## Finding the biaxial strain in the (001) plane at which IrO2 (rutile) reaches a chosen strain normal to the plane

Problem: at which biaxial strain in the (001) plane does the strain normal to the plane of IrO2 (rutile) reach −2.597 %, within 0.200 %? We answer this with SevenNet-0 calculations in SevenNet 0.13.0. Calculations are available only at the following settings: -2.4, -1.2, +1.2 and +2.4 %.

To start, we try −2.4 %, which gives 2.501 %. Recall that a crystal that is stretched in a plane usually gets thinner across it. The value so far being too high, the next run takes +1.2 %, and the result is −1.243 %. A straight line through the last two runs reaches the target at about +2.5 %. The nearest available setting is +2.4 %, which gives −2.458 %. Since this result is within the tolerance of the target, no further run is needed.